A value of the biaxial strain in the (001) plane is looked for at which the strain normal to the plane of BaSiO3 (Amm2) lies within 0.1 % of 1.1 %. The calculations are done in LAMMPS 22 Jul 2025 with rigid-ion Morse. The choice of settings is limited, since a run can be set up only at -2, -1, +1 and +2 %.

The search is started at +1 %, where -0.5 % is obtained. The result obtained so far is too low. This can be corrected by using the fact that a crystal that is stretched in a plane usually gets thinner across it. On that basis -1 % is chosen, giving 0.5 %.

A straight line through the last two runs reaches the target at about -2.2 %. The nearest setting available is -2 %, where 1.1 % is obtained. The difference from the target, 1.1 %, is now within the tolerance, so the search can be ended.

All runs described above are listed in the table below, in the order in which they were made.

| strain (%) | normal strain (%) |
|---|---|
| 1 | -0.5 |
| -1 | 0.5 |
| -2 | 1.1 |